Which of these 12 crystals that contain silicon has a minimum direct gap of 0.97 eV, to within 0.20 eV? We find out by calculating candidates one after another with MS2 in VASP. From earlier calculations, the candidates have the following values of formation energy:

```json
[
  {"candidate": "Si3N4", "structure": "P6_3/m", "formation energy (eV/atom)": -1.1807},
  {"candidate": "Cs2PtSi2", "structure": "P-3m1", "formation energy (eV/atom)": 0.1114},
  {"candidate": "SiGe4", "structure": "I-4m2", "formation energy (eV/atom)": 0.0221},
  {"candidate": "SiGe", "structure": "wurtzite", "formation energy (eV/atom)": 0.0595},
  {"candidate": "SiGe", "structure": "P3m1", "formation energy (eV/atom)": 0.0438},
  {"candidate": "HfSi2SnO8", "structure": "I-4m2", "formation energy (eV/atom)": -2.8277},
  {"candidate": "SiGe2SnO8", "structure": "C2/m", "formation energy (eV/atom)": -2.0416},
  {"candidate": "Si3Ge5", "structure": "Pm", "formation energy (eV/atom)": 0.0265},
  {"candidate": "Hf2SiPbO8", "structure": "P2", "formation energy (eV/atom)": -2.7039},
  {"candidate": "HfTiSi2O8", "structure": "I-4m2", "formation energy (eV/atom)": -3.1485},
  {"candidate": "Si3GeSn2", "structure": "Imm2", "formation energy (eV/atom)": 0.1679},
  {"candidate": "MgSiO3", "structure": "Imm2", "formation energy (eV/atom)": -2.7573}
]
```

Among crystals that contain silicon, those with a higher formation energy mostly have a smaller minimum direct gap, judging by earlier results. That shapes which candidate we try. Our first run is on Hf2SiPbO8, which gives 2.39 eV. The result is above target, so a higher formation energy is called for. Si3N4 has −1.1807 eV/atom and comes out at 5.03 eV. The result for Si3N4 moved away from the target, against the rule of thumb, so formation energy is clearly not the whole story. We carry on. Since the value is too high, we try Si3GeSn2, which has a higher formation energy of 0.1679 eV/atom. Result: 1.06 eV. The search is done, since this crystal is the match. Total: three runs.